From a set of 16 crystals with the rutile structure, a crystal with a density of 3.3 g/cm³, within 0.3 g/cm³, is to be found by successive PBE calculations with GPAW 26.7.0.

The following table gives the mean atomic mass of each candidate, which is known in advance.

\begin{tabular}{lr}
\hline
candidate & mean atomic mass (u) \\
\hline
TaO2 & 71 \\
CdF2 & 50 \\
SiSe2 & 62 \\
GeO2 & 35 \\
Ti2N & 37 \\
NbO2 & 42 \\
ZnF2 & 34 \\
Zr2N & 65 \\
TiH2 & 17 \\
CeO2 & 57 \\
PdF2 & 48 \\
SnF2 & 52 \\
RhO2 & 45 \\
ZrO2 & 41 \\
PtO2 & 76 \\
Hf2N & 124 \\
\hline
\end{tabular}

The choice of candidates is guided by earlier results for crystals with the rutile structure, in which those with a higher mean atomic mass mostly show a higher density.

1. Calculation of the first candidate, SiSe2, gives 4.6 g/cm³.
2. A lower mean atomic mass is sought next because the value is too high, and CdF2, with a mean atomic mass of 50 u, gives 5.2 g/cm³.
3. The result for CdF2 moves away from the target, contrary to the rule of thumb, indicating that mean atomic mass alone does not determine the outcome. The search is continued. A lower mean atomic mass is sought next because the value is too high, and ZnF2, with a mean atomic mass of 34 u, gives 4.7 g/cm³.
4. The value exceeds the target, so a candidate with a lower mean atomic mass is chosen. For TiH2 (17 u), 3.4 g/cm³ is obtained.

With this value, the target of 3.3 g/cm³ is reached, and this crystal was taken as the answer after four runs.